## Band gap of ZnTe (zinc blende) as a function of pressure

The band gap of ZnTe (zinc blende) depends on the pressure. The setting at which it reaches 1.069 eV, within 0.020 eV, is located here by calculations with PBEsol in FLEUR MaX-R8.1. The crystal structures had previously been relaxed with PBE, and these calculations were made on the relaxed structures. It should be understood that results can be obtained solely at 0, 1, 2 and 4 GPa.

At 0 GPa, the starting point, the result is 0.982 eV.

The first run used a setting at one end of the available range, and its result was too low. Only settings on one side therefore remain, and the next run uses 1 GPa, which gives 1.080 eV.

The deviation from the target is within the tolerance, and the search ends here.

Exactly 1.069 eV would, on interpolation between the runs, correspond to a setting of about 0.89 GPa.